# The mean nearest-neighbour distance of PdTe (rock salt) as a function of biaxial strain in the (001) plane

The question here: at what biaxial strain in the (001) plane does the mean nearest-neighbour distance of PdTe (rock salt) reach 2.7556 Å, within 0.0010 Å? We answer it with r2SCAN+rVV10 calculations in VASP. Keep in mind that the runs are limited to 0, +0.5, +1 and +1.5 %.

Starting at 0 %, we obtain 2.7748 Å. We started at the edge of the range and landed too high. From here the search can only go one way, so we try +1 %. This gives 2.7618 Å. From a linear estimate, the target should lie near +1.48 %. The closest setting available is +1.5 %, giving 2.7555 Å. That meets the target, so we stop after three runs.

The following table gathers the runs discussed above and keeps the order in which they were run.

```
strain (%)  mean nearest-neighbour distance (Å)
0                                        2.7748
1                                        2.7618
1.5                                      2.7555
```